## Biaxial strain in the (001) plane as a control on the band gap of Si2GeN4 (P2_1/m)

We ask at which biaxial strain in the (001) plane the band gap of Si2GeN4 (P2_1/m) reaches 3.66 eV, within 0.02 eV, and answer with PBE calculations in Quantum ESPRESSO. Here the calculation accepts only a few settings, namely -2, -1, 0, +1 and +2 %.

At 0 %, our first run yields 3.49 eV. That is too low, and one run does not show which way to go, so we try +1 %. It gives 3.37 eV. A straight line through the last two runs reaches the target at about −1.4 %. The nearest available setting is −1 %, which gives 3.59 eV. The last two runs, joined by a straight line, put the target at about −1.6 %. We take −2 % as the nearest setting and find 3.66 eV. The result matches 3.66 eV within the tolerance, which ends the search.